**Required thickness of a film with (110) faces for a target minimum direct gap in InSb (zinc blende)**

For InSb (zinc blende), which thickness of a film with (110) faces gives a minimum direct gap of 0.66 eV within 0.05 eV? Calculations with r2SCAN in the unnamed code answer this. Runs are possible at 4.6, 9.1, 13.7 and 18.2 Å only.

Run 1 at 4.6 Å gives 1.61 eV.
The first run used a setting at the end of the range. Its result was too high. Only settings on one side remain. The next run uses 13.7 Å. It gives 0.80 eV.
Still short of the target. We continue in the same direction to 18.2 Å and get 0.64 eV.
This is within the tolerance. The search ends after three runs.